Which of 9 crystals of space group P-1 that contain carbon has a minimum direct gap of 0.9 eV, within 0.1 eV? Candidates are calculated one by one with rVV10 in the unnamed plane-wave code.

Formation energy of the candidates, from earlier calculations:

| candidate | formation energy (eV/atom) |
|---|---|
| H6Se4C13 | 0.17 |
| H16Se2C11 | −0.08 |
| H13C16NO2 | −0.25 |
| SnAs2H22C16Br6F2 | −0.30 |
| H2Se6C7 | 0.46 |
| HgH4C3NF2 | −0.51 |
| NiH12C12N2Cl4 | −0.26 |
| HgH4C3Br2N | −0.28 |
| SnH22C16Br6N2F2 | −0.38 |

Guide for the selection: in earlier results for crystals of space group P-1 that contain carbon, formation energies and minimum direct gaps mostly move in opposite directions.

H6Se4C13 is run first and gives 1.6 eV. The result is above target, so H2Se6C7, with a higher formation energy of 0.46 eV/atom, is next. It gives 0.9 eV. That matches the target of 0.9 eV, so this crystal is the answer. Search closed after two runs.